This entry searches 12 crystals of space group Pm that contain nitrogen for one with a band gap of 2.26 eV, within 0.10 eV. Candidates are calculated one by one with PBE in GPAW.

Known mean atomic mass for each candidate:

\begin{tabular}{lr}
\hline
candidate & mean atomic mass (u) \\
\hline
HfSi2N4 & 41.53 \\
Ta6AsCN4 & 102.39 \\
V3Bi3N8 & 63.70 \\
Ti3Si3N8 & 24.28 \\
SiGePbN4 & 51.99 \\
TaNb4C2N3 & 61.86 \\
AlGaIn2N4 & 47.80 \\
ZrSiGeN4 & 35.42 \\
Ta3Nb3C2N4 & 75.13 \\
Al3BN4 & 18.47 \\
Al4AsP2N & 32.35 \\
V3Sb3N8 & 45.01 \\
\hline
\end{tabular}

For crystals of space group Pm that contain nitrogen, earlier results indicate that the band gap is mostly smaller where the mean atomic mass is higher. The search uses this to decide which candidate to try. Al4AsP2N is calculated first. It gives 0.00 eV. The result is below the target. Al3BN4 has a lower mean atomic mass (18.47 u) and is tried next. It gives 4.18 eV. Linear estimate: a mean atomic mass of about 24.85 u. Nearest remaining candidate: Ti3Si3N8, with 24.28 u. Result: 1.77 eV. No match found. Going by the results so far and the search rule, the wanted crystal should have a mean atomic mass from 18.47 u to 24.28 u. No untried candidate has a mean atomic mass in this range. The closest result was 1.77 eV, for Ti3Si3N8.